Crystals of three elements: locating a crystal by its maximum zone-centre phonon frequency without LO shift

Which of these 13 crystals of three elements reaches a maximum zone-centre phonon frequency without LO shift of 135.1 cm⁻¹, to within 20.0 cm⁻¹? Candidates were calculated one by one, PET-OMat-S in UPET.

Known volumes per atom from earlier calculations, per candidate:

| candidate | structure | volume per atom (Å³) |
|---|---|---|
| CdGeN2 | P3m1 | 14.0 |
| TaNb3N4 | P-6m2 | 10.9 |
| Nb3CN2 | Amm2 | 11.9 |
| Sc4AlN5 | R-3m | 10.9 |
| KCdSb | P6_3mc | 40.6 |
| VMnC | I-4m2 | 10.5 |
| Rb2TeF6 | Fm-3m | 21.2 |
| GdGa3O6 | R3 | 11.2 |
| TaNb5C5 | Cm | 12.4 |
| Zr3VC4 | Pm-3m | 12.1 |
| MnNi2Sb | Heusler | 13.8 |
| Al10NiW | P312 | 15.3 |
| Hf4Sb4C | I4/mmm | 30.7 |

The choice is guided by earlier results for crystals of three elements, where a larger volume per atom mostly came with a lower maximum zone-centre phonon frequency without LO shift. The calculated maximum zone-centre phonon frequency without LO shift of Rb2TeF6, the first candidate, is 496.4 cm⁻¹. The result is too high. KCdSb, whose volume per atom is 40.6 Å³ and so larger, gives 146.1 cm⁻¹. That is close enough to 135.1 cm⁻¹ to be within the tolerance, so this crystal is the one sought.